At which biaxial strain in the (001) plane does the band gap of SnSeS (P1) come to 1.03 eV, within 0.01 eV? Calculations with r2SCAN+D3(BJ) in VASP 6.6.1 answer this. The geometries come from an earlier relaxation with PBE+D3(BJ). At present, the runs are limited to -0.5, 0, +0.5 and +1 %.

First, at 0 %: 0.99 eV. At this point the value is too low. To find out which way to go, a run at +0.5 % is added, and it gives 0.93 eV.

Drawing a straight line through the last two results puts the target near −0.33 %. The closest setting on offer, −0.5 %, gives 1.03 eV. With the target of 1.03 eV met within the tolerance, the search ends.